Goal: which of 11 films that contain indium has an ionisation energy of 5.559 eV, within 0.080 eV? Ionisation energy calculated one candidate at a time, with r2SCAN in the unnamed plane-wave code. Each candidate already has a calculated band gap. The values are below.

| candidate | crystal structure | film | band gap (eV) |
|---|---|---|---|
| Al2Ga2In2Sb3As3(10-10) | – | 7 Å, Sb at the surface | 0.4 |
| InP(110) | zinc blende | 10.4 Å | 1.4 |
| In3AsP2(100) | Imm2 | 8.4 Å | 1.5 |
| InTlS2(100) | I4/mcm | 15.5 Å | 1.4 |
| In6PN5(10-10) | P31m | 5.5 Å | 0.9 |
| AlInO3(11-20) | R3c | 10.4 Å | 2.4 |
| In2AsN(11-20) | P3m1 | 7.7 Å | 0.5 |
| In5Sb2P3(100) | Imm2 | 6.5 Å | 0.8 |
| Al3In3SbAs3P2(10-10) | P31m | 6.2 Å | 1.2 |
| ScInN2(110) | P4/mmm | 11.4 Å | 0.4 |
| Al3InN4(11-20) | P3m1 | 4.8 Å | 1.4 |

Earlier results on films that contain indium: band gap and ionisation energy mostly rise together. A larger band gap usually means a higher ionisation energy. This guides which candidate to try.

Started with In2AsN(11-20). Got 5.110 eV. Too low a result points to a larger band gap, and In5Sb2P3(100), at 0.8 eV, is calculated next, yielding 5.186 eV. Linear estimate for band gap: 2.3 eV. AlInO3(11-20) is closest among those left, with 2.4 eV. Value 6.826 eV. From the last two results, a straight line points to a band gap of about 1.2 eV. Ran Al3In3SbAs3P2(10-10) (1.2 eV): 5.506 eV. This is the crystal we were looking for. The search ends.